## Finding the thickness of a film with (0001) faces that gives HfC (P6_3/mmc) a target band gap

Runs with WC in Quantum ESPRESSO 7.5 are used to find the thickness of a film with (0001) faces at which the band gap of HfC (P6_3/mmc) equals 0.9 eV within 0.1 eV. The geometries come from an earlier relaxation with PBE. Calculations are available only at the following settings: 4.6, 7, 9.3 and 11.6 Å.

We start at 9.3 Å and obtain 0.4 eV.

The result falls short of the target. A second run at 4.6 Å, needed to find the direction, yields 0.9 eV.

The result is close enough to the target of 0.9 eV, and the search stops here.